To find out which biaxial strain in the (001) plane gives W2Mo2Te7Se (Pm) a density of 8.818 g/cm³, within 0.006 g/cm³, we carry out a series of PBE+D3(BJ) calculations in VASP 6.6.1. Calculations are available only at the following settings: -2, -1, 0, +1 and +2 %.

The search opens with a run at +2 %, which gives 8.671 g/cm³.

The value so far is too low. Since stretching a crystal usually lowers its density, the next setting to try is 0 %, which gives 8.821 g/cm³.

This is within the tolerance, so the search ends here after two runs.